The band gap of crystals with the wurtzite structure: looking for a target value

The question in this section is which of 8 crystals with the wurtzite structure has a band gap of 1.44 eV, to within 0.20 eV. The band gap was calculated one candidate at a time with MS2 in GPAW. The table below lists the formation energy of each candidate, taken from earlier calculations.

```
candidate,formation energy (eV/atom)
BN,-1.2775
CuBr,-0.1593
AlN,-1.4775
InN,0.0533
BP,-0.5193
AlSb,-0.2309
GaN,-0.4445
GaSb,-0.1252
```

The choice of candidates was guided by earlier results for crystals with the wurtzite structure, in which a higher formation energy is mostly accompanied by a smaller band gap.

1. The first candidate is GaN, and its band gap comes out as 1.79 eV.
2. As this is too high, a crystal with a higher formation energy was needed, and AlSb, at -0.2309 eV/atom, gives 1.44 eV.

This lies close enough to the target of 1.44 eV, so the search ended with this crystal after two runs.